Screening crystals that contain hafnium for a target density of states near the Fermi level

The aim is to find, among 11 crystals that contain hafnium, a crystal whose density of states near the Fermi level is 0.64 states/eV per atom, to within 0.02 states/eV per atom. Candidates are calculated one after the other using AM05 in VASP. The crystal structures were relaxed with PBEsol before these calculations. The mean atomic mass of each candidate is already known and listed below.

```
candidate           mean atomic mass (u)
LaHfCoAu (Amm2)                    143.3
HfCoW (Fmmm)                       140.4
Hf2P (P-62m)                       129.3
HfTi2WSi4 (Pm)                      71.3
HfMoN2 (Pnnm)                       75.6
HfTiW2Mo2 (Imm2)                   131.0
ZrHfSiGe (Pmn2_1)                   92.6
HfNbPb2O6 (P4/mmm)                  78.2
HfRuPb2O6 (I4mm)                    79.0
Zr2Hf2C3N (R3m)                     73.7
HfNbCrN3 (P3m1)                     60.9
```

As a guide, earlier results show that crystals that contain hafnium with a higher mean atomic mass mostly have a higher density of states near the Fermi level.

First up is HfNbPb2O6, with a result of 0.34 states/eV per atom. Since the result is below the target, a crystal with a higher mean atomic mass comes next. Hf2P, at 129.3 u, gives 0.65 states/eV per atom. That matches 0.64 states/eV per atom within the tolerance, so this crystal is the one sought, found after two runs.